Among 11 crystals of three elements, one with a band gap of 2.9 eV within 0.2 eV is sought. Candidates are calculated one after the other with GLLB-SC using GPAW. The calculations were performed on crystal structures that had first been relaxed with PBEsol. The following table lists the known mean atomic mass of each candidate.

| candidate | structure | mean atomic mass (u) |
|---|---|---|
| BaTiO3 | Pm | 47 |
| PdPtBr4 | Pc | 104 |
| NaAlO2 | R-3m | 20 |
| CdZnS2 | Cm | 60 |
| Zn3CdO4 | P-43m | 47 |
| SiGeO4 | Cmmm | 27 |
| Cd3Br4F2 | I4/mmm | 77 |
| CdAl2O4 | spinel | 33 |
| WMoO6 | P4mm | 47 |
| Al2SbAs | Pmn2_1 | 63 |
| LiCuBr2 | Pmn2_1 | 58 |

Among crystals of three elements, a higher mean atomic mass has generally been found to accompany a smaller band gap in earlier results. The selection of candidates is guided accordingly.

1. Starting with LiCuBr2, the calculated band gap is 3.7 eV.
2. To lower the result, a candidate with a higher mean atomic mass is selected, namely Al2SbAs (63 u). It yields 1.6 eV.
3. Since the result falls short of the target, the next candidate is chosen with a lower mean atomic mass. This is CdZnS2, with a mean atomic mass of 60 u, and its calculation yields 2.9 eV.

The result matches the target of 2.9 eV within the tolerance, so this crystal is identified as the one sought.